# InAu3 (Pmmn): volume per atom against share of In replaced by Sb

Calculations with PBEsol in the unnamed plane-wave code are used to find a suitable share of In replaced by Sb for InAu3 (Pmmn). The target is a volume per atom of 18.156 Å³. The tolerance is 0.070 Å³. Only the settings 0, 25, 50, 75 and 100 % are available for runs.

The starting setting is 50 %. The calculated value there is 18.393 Å³. The target is lower than this result. A second point is needed to find the direction. At 0 %, the value is 17.903 Å³. The linear estimate through the two latest points is 26 %. Rounded to an available setting, this is 25 %. The calculation there gives 18.166 Å³. This value lies within the tolerance. The search is complete after three runs.

The table that follows gives all runs in the sequence in which they were carried out.

| share replaced (%) | volume per atom (Å³) |
|---|---|
| 50 | 18.393 |
| 0 | 17.903 |
| 25 | 18.166 |